This example searches among 8 films that contain sulfur. The goal is an electron affinity of 4.7 eV, within 0.1 eV. Each run calculates one candidate with AM05 in SIESTA. The atomic positions and cells had already been relaxed with r2SCAN. Start with what is known. Earlier calculations give the following band gaps for the candidates.

<table>
<tr><th>candidate</th><th>crystal structure</th><th>film</th><th>band gap (eV)</th></tr>
<tr><td>SrS(001)</td><td>rock salt</td><td>17.9 Å</td><td>2.5</td></tr>
<tr><td>AlGaS3(001)</td><td>C2/m</td><td>13.5 Å</td><td>1.5</td></tr>
<tr><td>CdPbTeS(11-20)</td><td>R3m</td><td>4.2 Å</td><td>1.8</td></tr>
<tr><td>Zn3SO2(110)</td><td>Cmc2_1</td><td>10.2 Å</td><td>1.9</td></tr>
<tr><td>Lu2S3(0001)</td><td>R-3c</td><td>9.0 Å</td><td>2.4</td></tr>
<tr><td>Cd5SeS4(11-20)</td><td>R3m</td><td>4.2 Å</td><td>2.4</td></tr>
<tr><td>Cd4TeS3(11-20)</td><td>R-3m</td><td>7.8 Å</td><td>0.4</td></tr>
<tr><td>Zn2Cd3Se2S3(11-20)</td><td>R3m</td><td>6.1 Å</td><td>2.1</td></tr>
</table>

What do earlier results tell us? For films that contain sulfur, the electron affinity is mostly smaller when the band gap is larger. We pick candidates with this in mind.

Start with Cd5SeS4(11-20). Its electron affinity is 3.4 eV.

The value falls short of the target. Next is AlGaS3(001), with a smaller band gap, namely 1.5 eV. The calculation gives 4.7 eV.

This matches the target of 4.7 eV, so this crystal is the answer.